# Identification of a crystal with a prescribed Fermi velocity among crystals of the Cu3Au type

To identify which of 10 crystals of the Cu3Au type reaches a Fermi velocity of 2.5 ×10⁵ m/s within 0.1 ×10⁵ m/s, the Fermi velocity is calculated candidate by candidate with PBE as implemented in GPAW. The geometries used here had been obtained beforehand by relaxation with PBEsol. For all candidates the mean atomic mass is available beforehand, as given below.

```
candidate  mean atomic mass (u)
MnPt3                    160.04
Cu3Pd                     74.26
AlCo3                     50.95
FePt3                    160.27
FeCo3                     58.16
Ir3Mo                    168.15
CoCu3                     62.39
AlNi3                     50.77
HfRh3                    121.81
Fe3Pt                     90.65
```

Among crystals of the Cu3Au type, a higher mean atomic mass has been found in earlier results to go mostly with a higher Fermi velocity, and the selection was guided accordingly. The first candidate is Fe3Pt, for which a Fermi velocity of 3.2 ×10⁵ m/s is obtained. The value is too high, and Cu3Pd, having a lower mean atomic mass of 74.26 u, is therefore examined. It gives 7.0 ×10⁵ m/s. Against the expected trend, Cu3Pd gives a value further from the target. Evidently the mean atomic mass is not the sole factor, and further candidates are examined. To lower the result, a crystal with a lower mean atomic mass is selected: AlNi3 (50.77 u). Its calculation yields 2.4 ×10⁵ m/s. The target of 2.5 ×10⁵ m/s is reached within the tolerance, and the search was completed after three runs with this crystal.